Calculations with PBEsol, performed in GPAW, are used to locate the strain along the line at right angles to a shortest lattice vector under uniaxial stress at which AlHO2 (single layer) has a minimum direct gap of 4.36 eV, within 0.01 eV. Calculations are available only at the following settings: -1.2, 0, +1.2 and +2.4 %.

An initial run is made at 0 %, and it gives 4.33 eV. The value falls short of the target. Since one point alone gives no direction, a further run follows at +2.4 %, yielding 4.40 eV. A linear estimate from the two most recent results points to roughly +1.0 %. The closest setting that can be used is +1.2 %, and it yields 4.37 eV. With this result inside the tolerance, the search is complete after three runs.